## Target maximum zone-centre phonon frequency without LO shift: a search through crystals that contain zinc

Goal: among 12 crystals that contain zinc, a crystal with a maximum zone-centre phonon frequency without LO shift of 232 cm⁻¹ (within 20 cm⁻¹). Each candidate was run singly with PBEsol in VASP. The mean atomic mass of each candidate was already known:

```
candidate     structure  mean atomic mass (u)
MgZnAsF            P3m1                    46
ZrZn2       cubic Laves                    74
MgZnPI             P3m1                    62
Mg4ZnO5          I4/mmm                    24
Mg3ZnO4            C2/m                    25
LiZnSb     half-Heusler                    65
Zn2FeH6           Fm-3m                    21
Li3Zn             Fm-3m                    22
Na2Zn            I4/mcm                    37
ZnCo2C          Heusler                    49
ZnO            P4_2/mmc                    41
Zn5Te3Se2         I-4m2                    87
```

The next candidate was chosen using earlier results for crystals that contain zinc, in which a higher mean atomic mass mostly came with a lower maximum zone-centre phonon frequency without LO shift.

First candidate: ZnO. Its maximum zone-centre phonon frequency without LO shift came out as 615 cm⁻¹. Result too high. Moved to a higher mean atomic mass with MgZnPI (62 u): 392 cm⁻¹. Linear estimate from the last two results: target at a mean atomic mass of about 77 u. Closest remaining candidate was ZrZn2 (74 u). Result: 276 cm⁻¹. Too high, so a crystal with a higher mean atomic mass was taken next: Zn5Te3Se2 (mean atomic mass 87 u). It gave 220 cm⁻¹. That matched the target of 232 cm⁻¹ within the tolerance, and the search among crystals stopped here.